Calculations with PBE in VASP 6.6.1 determine at which biaxial strain in the (0001) plane the minimum optical phonon frequency of NaAgBrCl (R3m) comes to 54 cm⁻¹ within 1 cm⁻¹. The available settings are limited to 0, +1, +2 and +3 %.

The search begins at 0 %, which gives 57 cm⁻¹.
The result at the extreme setting exceeds the target, which leaves settings on a single side. Of these, +1 % is the next to run, and it returns 54 cm⁻¹.
This satisfies the tolerance, and the search concludes.